We search for the strain along [0001] under uniaxial stress that brings the minimum optical phonon frequency of GaCuTeS (R3m) to 48.96 cm⁻¹ within 0.40 cm⁻¹, using PBEsol in GPAW 26.7.0. The setup permits calculations at -2, -1, 0, +1 and +2 % and at no other settings.

At 0 %, the first run yields 45.16 cm⁻¹.
Too low. Since one point does not fix the direction, a second run at -1 % follows and yields 43.12 cm⁻¹.
The linear estimate from the last two runs puts the target near +1.9 %. We run the closest setting, +2 %, and get 48.95 cm⁻¹.
That meets the target of 48.96 cm⁻¹ within the tolerance, and the search stops.